Search for a target minimum direct gap among crystals that contain bismuth

The aim is to find, among 11 crystals that contain bismuth, a crystal whose minimum direct gap equals 1.39 eV to within 0.08 eV. Candidates are evaluated successively by PBEsol calculations with the unnamed code. For each candidate, the mean nearest-neighbour distance has been determined in earlier calculations. These values are collected below.

```
candidate  structure  mean nearest-neighbour distance (Å)
Li3Bi          Fm-3m                                2.880
LaAl2BiO6      P-3m1                                1.961
InBiS3           R3c                                2.598
ScAl2BiO6      I-42m                                1.965
SrAgBiSe3     P2_1/m                                2.832
CaMgBiF       P4/nmm                                2.662
Bi4Te3Se3         Pm                                2.870
K3Bi           Fm-3m                                3.702
CdBiBrO2      P2_1/m                                2.278
AlBiS3           R3c                                2.458
GaBiS3           R3c                                2.448
```

Within crystals that contain bismuth, a larger mean nearest-neighbour distance has mostly been found together with a smaller minimum direct gap in previous results, and this observation informs which candidate is examined next.

1. We begin with AlBiS3, for which the minimum direct gap comes out as 1.74 eV.
2. The value lies above the target. The next candidate, CaMgBiF, has a larger mean nearest-neighbour distance of 2.662 Å and gives 0.82 eV.
3. A linear estimate from the two most recent results suggests a mean nearest-neighbour distance of approximately 2.536 Å. The nearest remaining candidate is InBiS3, with 2.598 Å, which yields 1.42 eV.

This identifies the crystal sought, and no further candidates need to be examined.